### Search for a target electron affinity among films with (110) faces that contain arsenic

The search covers 10 films with (110) faces that contain arsenic, with the goal of an electron affinity of 4.56 eV to within 0.05 eV. Candidates are calculated one by one with HSE06@PBE as implemented in GPAW. Structural relaxation was done separately, with r2SCAN, before the properties were calculated. Earlier calculations give the band gap of each candidate, as listed in the following table.

| candidate | crystal structure | film | band gap (eV) |
|---|---|---|---|
| BAs(110) | zinc blende | 11.8 Å | 0.94 |
| AlGa2As3(110) | Cmc2_1 | 11.8 Å | 1.95 |
| BeSiAs2(110) | I-42d | 7.5 Å | 1.16 |
| MgSnAs2(110) | I-42d | 8.6 Å | 1.49 |
| LiMgAs(110) | half-Heusler | 6.6 Å | 1.88 |
| AlAs(110) | zinc blende | 12.2 Å | 1.72 |
| Al2AsP(110) | Pmn2_1 | 10.2 Å | 2.44 |
| Al2SbAs(110) | – | 9 Å, As at the surface | 1.52 |
| GaAs(110) | zinc blende | 6.0 Å | 0.88 |
| YAsO4(110) | I4_1/amd | 5.0 Å | 5.50 |

For films with (110) faces that contain arsenic, earlier results show a general trend: where the band gap is larger, the electron affinity is mostly smaller. This trend guides the choice.

1. The calculation for AlAs(110), the first candidate, gives 4.02 eV.
2. The value falls short of the target. The next choice is GaAs(110), which has a smaller band gap of 0.88 eV, and the calculation gives 4.52 eV.

That result is within the tolerance, so this is the crystal that was sought.